This search runs through 8 crystals that contain molybdenum one by one. It stops at a minimum direct gap of 1.50 eV, within 0.02 eV. All calculations use LDA in GPAW 26.7.0. These calculations start from structures relaxed with PBE+D3(BJ).

Below, each candidate appears with its known mean atomic mass.

| candidate | structure | mean atomic mass (u) |
|---|---|---|
| Mo2Te3Se | P3m1 | 108.95 |
| TaReMo2S8 | Pmm2 | 67.96 |
| W2MoSe3S3 | Cm | 88.52 |
| WMoTeSe3 | P2/m | 107.38 |
| W3MoS8 | P-6m2 | 75.33 |
| MoTeSe | P-3m1 | 100.84 |
| W2Mo2Se3S5 | P3m1 | 79.73 |
| W3MoSe7S | P3m1 | 102.69 |

Earlier results cover crystals that contain molybdenum. In these, the minimum direct gap is mostly smaller where the mean atomic mass is higher. The search uses this as a guide.

The first candidate is MoTeSe. Its minimum direct gap comes out at 1.24 eV.

Too low. W2MoSe3S3, with a lower mean atomic mass of 88.52 u, comes next. It yields 1.36 eV.

Fitting a straight line to the last two points gives a mean atomic mass of about 74.15 u. W3MoS8, at 75.33 u, is the nearest match left. It yields 1.49 eV.

This is the crystal that was looked for. The search took three runs.